The question is at which pressure the minimum optical phonon frequency of ScCuS2 (P3m1) reaches 111 cm⁻¹, within 1 cm⁻¹. Calculations with PBE in VASP 6.6.1 answer it. No runs can be made at settings other than 0, 1.5, 3 and 6 GPa.

At 0 GPa, the first run gives 95 cm⁻¹. Run 1 used the outermost setting. The value was below the target. Settings past this end do not exist. The search therefore continues inward with 3 GPa. This run gives 106 cm⁻¹. Moving on in the same direction, the next run is at 6 GPa. The result is 111 cm⁻¹. The tolerance is met. The search concludes with three runs in total.